Finding a crystal with a given effective hole mass among crystals that contain silicon

This record follows a search through 10 crystals that contain silicon for an effective hole mass of 2.63 mₑ, within 0.09 mₑ. Each candidate is calculated in turn with PBE, using VASP.

Earlier calculations provide the band gap for all candidates. They are collected here.

```
candidate              band gap (eV)
Li4SiGeTe6 (Cm)                0.768
ZrHf2SiO8 (P-4m2)              1.713
Si3Ge7 (Cm)                    0.379
Si4Ge (Imma)                   0.491
HfPtSi (half-Heusler)          1.275
HfSi2GeO8 (P2/m)               1.909
Lu2TaNbSi4O16 (P-4m2)          2.719
Si9Sn (I-4m2)                  0.299
HfSi2PbO8 (Pmmm)               0.337
YTaSiGeO8 (I-4m2)              3.362
```

We rely on a trend seen in earlier results for crystals that contain silicon. Those with a larger band gap mostly have a larger effective hole mass.

For the first candidate, HfSi2PbO8, the effective hole mass comes out as 2.19 mₑ. Too low. Moving to a larger band gap, the search takes Si4Ge, at 0.491 eV, which returns 0.19 mₑ. The result for Si4Ge moved away from the target, against the rule of thumb, so the band gap is not all that counts. The search continues. Since the value falls short of the target, Lu2TaNbSi4O16 was taken next because of its larger band gap of 2.719 eV. The result is 2.51 mₑ. The value lies below the target. The next candidate, YTaSiGeO8, has a larger band gap of 3.362 eV and yields 2.61 mₑ. This crystal is the one the search was for. It took four runs to find it.